# Target volume per atom for Ge3C (P3m1) through adjustment of the pressure

For Ge3C (P3m1), we search for the pressure that brings the volume per atom to 15.41 Å³ within 0.09 Å³. Each run is a MACE-MPA-0 calculation in MACE 0.3.16. We can run the calculation at 0, 4, 8 and 12 GPa, and at no other setting.

The search begins at 0 GPa, with a result of 17.18 Å³.

The result so far is too high, and pressure lowers the volume per atom. On that basis the search continues with 8 GPa, which returns 15.84 Å³.

A linear estimate from the last two runs puts the target near 10.6 GPa. We run at 12 GPa, the closest setting available, and get 15.39 Å³.

This meets the target of 15.41 Å³ within the tolerance, so no further runs are needed.